**Tuning the density of Si3N4 (P31c) by biaxial strain in the (0001) plane**

This page records a search for the biaxial strain in the (0001) plane that brings the density of Si3N4 (P31c) to 3.193 g/cm³ (tolerance 0.005 g/cm³), using PBEsol as implemented in VASP. The available settings are limited to -2.4, -1.6, -0.8 and 0 %.

A first calculation at 0 % gives a value of 3.160 g/cm³.
So far the value is too low. It is known that stretching a crystal usually lowers its density. The search therefore continues with -1.6 %, and the result is 3.232 g/cm³.
A straight line through the last two runs reaches the target at about -0.73 %. The nearest available setting, -0.8 %, gives 3.196 g/cm³.
The tolerance is satisfied with this run, which concludes the search after three runs.